This section records a search for the biaxial strain in the (001) plane that brings the in-plane stress of ZrZn4Sb2As2 (P4/mmm) to -4.183 GPa, with a tolerance of 0.400 GPa. All runs use r2SCAN in the unnamed code. Calculations are available only at the following settings: -3, -1.5, +1.5 and +3 %.

The search begins at -1.5 %, which gives -1.930 GPa. As the result to date is too high, and because more stretching needs more tensile stress, the search moves to -3 %. This gives -4.194 GPa.

This meets the target: at -3 % the value is -4.194 GPa. By interpolation, the value would be exactly -4.183 GPa at about -2.99 %.